We searched for the strain along a shortest lattice vector under uniaxial stress that brought the density of states near the Fermi level of TiMoTe4 (single layer) to 0.62 states/eV per atom, within 0.01 states/eV per atom, using PBEsol calculations in VASP. Calculations were possible only at -2, -1, 0, +1 and +2 %, so the search was restricted to these settings.

We started at 0 %, which gave 0.65 states/eV per atom. The value was above the target. Since a single run gave no direction, we tried +2 % next, which gave 0.73 states/eV per atom.

A straight line through the last two runs reached the target at about -0.8 %. The nearest available setting was -1 %, which gave 0.62 states/eV per atom. That result was close enough to 0.62 states/eV per atom, so the search stopped after three runs.